Which of 10 crystals of three elements has an effective hole mass of 1.9 mₑ? A deviation of up to 0.1 mₑ is accepted. The effective hole mass is computed with PBE in VASP 6.6.1, for one crystal after another.

For each candidate, the minimum direct gap is already known from earlier calculations. The table shows these values.

```
candidate         minimum direct gap (eV)
Ca2PbF6 (P-3m1)                      5.03
NbAlO4 (I4_1/a)                      3.05
ScAlN2 (P-4m2)                       2.92
ZrTi3O8 (Cmmm)                       2.03
AlBiSe3 (R3c)                        1.09
Si2Ge3Sn (Cc)                        0.41
Mg4ZnSe5 (C2/m)                      1.21
Zn6TeSe5 (P3m1)                      0.38
WPbO4 (I4_1/amd)                     3.78
Ga3InN4 (R3m)                        0.45
```

Among crystals of three elements, a larger minimum direct gap mostly goes with a larger effective hole mass. The search uses this to choose the next candidate.

1. The first candidate is Mg4ZnSe5. Its effective hole mass comes out as 0.5 mₑ.
2. This result is too low. The next candidate therefore has a larger minimum direct gap. It is ScAlN2, with a minimum direct gap of 2.92 eV. Its result is 1.9 mₑ.

Its result matches the target of 1.9 mₑ within the tolerance. This crystal is the one sought.